Using r2SCAN in GPAW 26.7.0, we calculate the ionisation energy of one candidate at a time, looking among 12 films that contain bismuth for one that gives 4.340 eV within 0.100 eV. From earlier calculations, we already know the band gap of each candidate. They are listed here.

| candidate | crystal structure | film | band gap (eV) |
|---|---|---|---|
| Bi2SeO2(101) | I4/mmm | 11.1 Å | 1.787 |
| CdBiS2Br(100) | C2/m | 6.6 Å | 1.133 |
| Na3Bi(0001) | P6_3/mmc | 19.2 Å | 0.439 |
| Ba2TaBiO6(010) | C2/m | 9.1 Å | 1.058 |
| Bi2TeO2(101) | I4/mmm | 11.4 Å | 0.860 |
| BiSeI(010) | Pnma | 4.2 Å | 2.385 |
| BiSI(010) | Pnma | 6.3 Å | 1.774 |
| NaBiF4(11-20) | R-3m | 4.0 Å | 5.038 |
| NbSi2BiO8(100) | I-4m2 | 3.4 Å | 1.444 |
| CuBiSeO(100) | P4/nmm | 7.8 Å | 0.710 |
| Bi2O3(100) | P2_1/c | 10.8 Å | 2.824 |
| InBiTe2(11-20) | R-3m | 4.5 Å | 0.741 |

When we look at earlier results for films that contain bismuth, a larger band gap tends to go with a higher ionisation energy. That gives us a sensible way to choose.

Our first calculation is for CdBiS2Br(100), with a result of 5.232 eV.

We are above the target, so we go to Na3Bi(0001), whose band gap of 0.439 eV is smaller. This gives 2.860 eV.

If the band gap and the result were linked by a straight line, the target would sit at about 0.872 eV. We choose Bi2TeO2(101), whose band gap of 0.860 eV is closest, and get 4.164 eV.

A linear estimate from the last two results suggests a band gap of about 0.917 eV. Among the crystals still left, Ba2TaBiO6(010) is nearest, at 1.058 eV. Its result is 4.424 eV.

This is within the tolerance of the target, so this crystal is the one we were looking for.